At which biaxial strain in the (001) plane does GaAs (zinc blende) attain a volume per atom of 22.514 Å³ (tolerance 0.070 Å³)? This is addressed with bond-order calculations performed in LAMMPS 22 Jul 2025. Calculations are available only at the following settings: -3, -1.5, 0, +1.5 and +3 %.

Starting at 0 %, the calculation returns 22.714 Å³.

The current value is too high. Since stretching a crystal usually gives it more volume, the next run uses -1.5 % and gives 22.340 Å³. The search terminates with no qualifying setting. Between the neighbouring settings -1.5 % and 0 % the result crosses the target of 22.514 Å³, but both values miss it by more than the tolerance. -1.5 % comes closest with 22.340 Å³, and linear interpolation locates the target at roughly -0.8 %.